Which of 9 films that contain antimony has an ionisation energy of 4.883 eV, to within 0.030 eV? To answer this, the ionisation energy is calculated for one candidate at a time, with LAK in VASP. All structures had first been relaxed with r2SCAN, and the calculations were then done on them.

Previous calculations provide the band gap of each candidate, and the table below gathers them together.

```
candidate        crystal structure    film  band gap (eV)
Na3SbS4(001)                 I-43m  17.8 Å            2.8
TiCoSb(110)           half-Heusler  12.5 Å            0.4
Ge2BiSbTe5(010)                 Cm  12.1 Å            0.7
AlGa2Sb2As(010)               Imm2   8.6 Å            1.0
ScNiSb(110)           half-Heusler  12.8 Å            0.2
InSb(110)              zinc blende  11.5 Å            0.9
Al5SbAs2P2(010)               Imm2   4.0 Å            1.7
GaSb(10-10)               wurtzite  14.9 Å            0.7
AlIn2Sb3(11-20)               P3m1   9.1 Å            1.1
```

Within films that contain antimony, earlier calculations suggest that a larger band gap usually comes with a higher ionisation energy. That tendency guides which candidate is tried next.

The search begins with InSb(110), for which the calculation gives 4.704 eV.

The result is below the target. We therefore move to a larger band gap and take AlGa2Sb2As(010) (1.0 eV), which gives 4.840 eV.

Since the value falls short of the target, the next candidate should have a larger band gap. This is AlIn2Sb3(11-20), at 1.1 eV, which yields 4.848 eV.

As the result lies below the target, the next choice is Al5SbAs2P2(010), with a larger band gap of 1.7 eV. It gives 5.101 eV.

At this point the search stops. To fit, a crystal would need a band gap somewhere between 1.1 eV and 1.7 eV, as the rule behind the search and the values obtained so far suggest. None of the untried candidates has a band gap in that interval. The nearest value was 4.848 eV, for AlIn2Sb3(11-20).